**Setting the band gap of GaInSeS (single layer) by biaxial strain in its plane**

For GaInSeS (single layer), which biaxial strain in its plane gives a band gap of 2.176 eV within 0.007 eV? Calculations with r2SCAN in VASP answer this. The calculations cover -0.75, 0, +0.75 and +1.5 %. No other settings are available.

Run 1 at 0 % gives 2.160 eV.
The value is below target. To find the direction, we run at -0.75 %. Result: 2.196 eV.
The target 2.176 eV sits between the results for -0.75 % and 0 %. These settings are neighbours, and no setting lies between them. Neither result is within the tolerance. Best result: 2.160 eV, from 0 %. Estimated crossing point on a straight line: about -0.33 %.